Among 10 crystals that contain lead, we seek a Debye temperature of 225.01 K, allowing a deviation of 10.00 K. Calculations with SevenNet-l3i5 in SevenNet proceed one candidate at a time.

The starting point is the volume per atom of each candidate, which earlier calculations supply as follows.

| candidate | structure | volume per atom (Å³) |
|---|---|---|
| TaAlPb2O6 | P4/mmm | 12.59 |
| Ti2SnPb3O9 | P4mm | 14.53 |
| Nb3SnPb2O9 | P4/mmm | 13.89 |
| CdPbSeS | P4/mmm | 25.64 |
| SiGeSnPbO8 | P2 | 10.94 |
| GePb5Se2S4 | C2/m | 26.89 |
| Ba2ZrPbO6 | P4/mmm | 15.91 |
| HfTiPb2O6 | Amm2 | 13.94 |
| Ba3PbS2O10 | Cm | 18.19 |
| CdPbSe2 | R-3m | 26.65 |

The choice of the next candidate follows a trend seen in earlier results for crystals that contain lead: a larger volume per atom mostly comes with a lower Debye temperature.

1. For SiGeSnPbO8, our first candidate, the calculation yields 487.35 K.
2. We are above the target and move to CdPbSeS, whose volume per atom of 25.64 Å³ is larger. This gives 219.81 K.

The crystal therefore satisfies the condition, and the search stops here.